We determine the thickness of a film with (001) faces for which the density of states near the Fermi level of Hf2TiN3 (Immm) comes to 0.509 states/eV per atom, within 0.003 states/eV per atom, by a sequence of calculations with PBEsol in SIESTA. At settings other than 4.7, 9.4, 14 and 18.7 Å, no runs could be done.

A first run is made at 18.7 Å. It gives 0.479 states/eV per atom. At the outermost setting the first result falls short of the target. The remaining candidates all lie on one side of it, so 14 Å follows, with the result 0.500 states/eV per atom. The last step went in the right direction but not far enough. The next run is at 9.4 Å, further along, and gives 0.507 states/eV per atom. Since this value satisfies the tolerance, the search terminates after three runs.

The runs are summarized below in the order in which they were performed.

| thickness (Å) | DOS within 0.2 eV of the Fermi level (states/eV per atom) |
|---|---|
| 18.7 | 0.479 |
| 14 | 0.500 |
| 9.4 | 0.507 |